Exercise: screening films that contain magnesium for a target ionisation energy

Our target is an ionisation energy of 6.38 eV, with a tolerance of 0.08 eV. The candidates are 11 films that contain magnesium. We compute their ionisation energies one by one with PBE0@PBE in GPAW. Before these calculations, all structures had been relaxed with PBEsol.

Before starting, we collect the band gap of each candidate. These results come from earlier calculations and appear in the table below.

```
candidate        crystal structure                    film  band gap (eV)
MgGeSe3(11-20)                 R3c                   9.9 Å           2.22
Mg2ZnCdO4(110)                P4mm                  11.0 Å           3.22
MgSiN2(110)                  I-42d                   4.9 Å           4.01
Mg2ZnGeO4(110)                   –  8 Å, Ge at the surface           3.68
Mg2SnO4(010)                  Pbam                   4.9 Å           5.36
MgZn2Te2Se(100)               Imm2                   6.4 Å           3.25
MgZnSeS(11-20)                P3m1                   4.0 Å           4.90
MgO(110)                 rock salt                  13.4 Å           4.45
MgGeN2(010)                 Pna2_1                  16.6 Å           4.27
Mg2CdO3(110)                I4/mmm                   6.7 Å           3.56
NaMgF3(100)                   Pnma                  11.0 Å           8.88
```

Among films that contain magnesium, a larger band gap mostly goes with a higher ionisation energy. This is known from earlier results. It helps us choose the next candidate. We start with MgGeN2(010). The calculation gives 6.78 eV. We are above the target. We therefore move to a smaller band gap. The candidate Mg2ZnGeO4(110) has 3.68 eV and gives 5.46 eV. We draw a straight line through the last two results. It reaches the target near a band gap of 4.09 eV. The closest candidate left is MgSiN2(110) (4.01 eV), which gives 6.31 eV. That is close enough to 6.38 eV. This crystal is our answer.